A target mean nearest-neighbour distance and where to find it among crystals of two elements

Which of these 10 crystals of two elements has a mean nearest-neighbour distance of 2.4330 Å, within 0.0400 Å? The mean nearest-neighbour distance is calculated for one candidate at a time with HSE06 in the unnamed plane-wave code. The table below gives the mean atomic mass of each candidate, which is known beforehand.

```
candidate  structure  mean atomic mass (u)
Nb3C2          P-3m1                    61
TaMo7         P4/mmm                   107
Ti2N          rutile                    37
PdPt          P4/mmm                   151
CaTe       NiAs type                    84
MoO2        fluorite                    43
SiGe5           Imm2                    65
Nb8Cr         I4/mmm                    88
ZrPb2         P2_1/m                   169
NbPd7         I4/mmm                   105
```

Among crystals of two elements, a higher mean atomic mass has mostly gone with a larger mean nearest-neighbour distance in earlier results. That guides the choice here. First up is TaMo7, with a mean nearest-neighbour distance of 2.7245 Å. That is too high, so next is a crystal with a lower mean atomic mass. This is SiGe5, at 65 u, and it gives 2.4233 Å. This is the one. No further candidates are needed.